GeSb (rock salt), density. Want 6.32 g/cm³, within 0.02 g/cm³. Will scan biaxial strain in the (001) plane. PBE calculations in VASP. The available settings are 0, +1, +2 and +3 %. Nothing in between can be run.

First calculation at 0 % gives 6.55 g/cm³.

+2 % is next, because stretching a crystal usually lowers its density and the value so far is too high. It gives 6.32 g/cm³.

This meets the target of 6.32 g/cm³. Done after two runs.